The question considered here is which biaxial strain in its plane gives PbBr2 (single layer) a band gap of 2.77 eV, to within 0.01 eV. It is answered with MS2 calculations carried out in VASP 6.6.1. The set of settings at which calculations were possible is limited to 0, +1.2, +2.4 and +4.8 %.

The search begins at 0 %, where the value obtained is 3.02 eV.
A value that is too high at an extreme setting leaves only one direction open. Accordingly, +2.4 % was examined next, and it gave 2.87 eV.
Drawing a straight line through the two most recent results suggests about +4.0 %. The run is therefore made at +4.8 %, the nearest available setting, and yields 2.77 eV.
Since this agrees with the target of 2.77 eV to within the tolerance, the search concludes after three runs.